It is asked at which biaxial strain in the (0001) plane the mean nearest-neighbour distance of BiSbTe2S (R3m) reaches 2.909 Å, within 0.002 Å. The question is answered by calculations with r2SCAN+D4 in VASP 6.6.1. The settings open to calculation are restricted to -2, -1, 0, +1 and +2 %.

The starting point is 0 %, for which 2.928 Å is found. Because the current result is too high and stretching a crystal usually moves its atoms apart, the search proceeds to -1 %. The value found there is 2.919 Å. If the last two runs are joined by a straight line, the target is reached at about -2.1 %. The nearest setting that can be used is -2 %, where the value is 2.909 Å. The deviation from the target of 2.909 Å is within the tolerance, so the search stops here, after three runs in all.

A summary of every run described so far is provided below, with the runs listed in the order in which they were made.

| strain (%) | mean nearest-neighbour distance (Å) |
|---|---|
| 0 | 2.928 |
| -1 | 2.919 |
| -2 | 2.909 |